A crystal with a prescribed band gap from among crystals of space group P4/mmm that contain fluorine

The question here is which of 13 crystals of space group P4/mmm that contain fluorine has a band gap of 7.19 eV, to within 0.20 eV. I calculated the band gap of the candidates one after another with G0W0@PBE, using VASP 6.6.1. I took the crystal structures from earlier relaxations performed with PBE. I list below the mean atomic mass of each candidate, which is known in advance.

| candidate | mean atomic mass (u) |
|---|---|
| CsRbF2 | 64.09 |
| Na2CaOF2 | 23.34 |
| CsNaF2 | 48.47 |
| SrMgF4 | 31.32 |
| BaMgF4 | 39.60 |
| BaSrF4 | 50.16 |
| CaPbF4 | 53.88 |
| BaCdF4 | 54.29 |
| CaCdF4 | 38.08 |
| CsAgF2 | 69.69 |
| Cs2HgPbF6 | 78.76 |
| Li2ClF | 17.08 |
| CaZnF4 | 30.24 |

For crystals of space group P4/mmm that contain fluorine, previous results indicate that the band gap is mostly smaller when the mean atomic mass is higher. This guided my selection. The search opened with BaCdF4, which yielded 6.44 eV. That is too low. Moving to a lower mean atomic mass, I calculated CsNaF2, whose mean atomic mass is 48.47 u, and found 7.14 eV. With this result inside the tolerance, I identified this crystal as the one sought.